Searching crystals of space group P6_3/mmc for a wanted c-axis thermal expansion coefficient at 300 K

Our task is to find, among 9 crystals of space group P6_3/mmc, a crystal whose c-axis thermal expansion coefficient at 300 K is 66 ×10⁻⁶/K, within 3 ×10⁻⁶/K. We use PET-OMAD-S in UPET and calculate one candidate after another.

From earlier calculations we already know the shear modulus of each candidate. Here they are:

\begin{tabular}{lr}
\hline
candidate & shear modulus (GPa) \\
\hline
CoAgO2 & 63.4 \\
BaLiSb & 23.4 \\
Li3Sb & 23.1 \\
KZnSb & 19.7 \\
KLiTe & 12.9 \\
KCuTe & 19.5 \\
BaLiBi & 20.6 \\
BaLiAs & 25.9 \\
AlCuO2 & 76.6 \\
\hline
\end{tabular}

Here is a helpful pattern from earlier results: among crystals of space group P6_3/mmc, the c-axis thermal expansion coefficient at 300 K mostly falls as the shear modulus rises. So we let the shear modulus guide our choice.

1. Our first candidate, KCuTe, gives 52 ×10⁻⁶/K.
2. Since the result is too low, the next candidate should have a lower shear modulus. We take KLiTe (12.9 GPa) and get 66 ×10⁻⁶/K.

This crystal meets the target of 66 ×10⁻⁶/K, so no more candidates need to be checked. In total the search took two runs.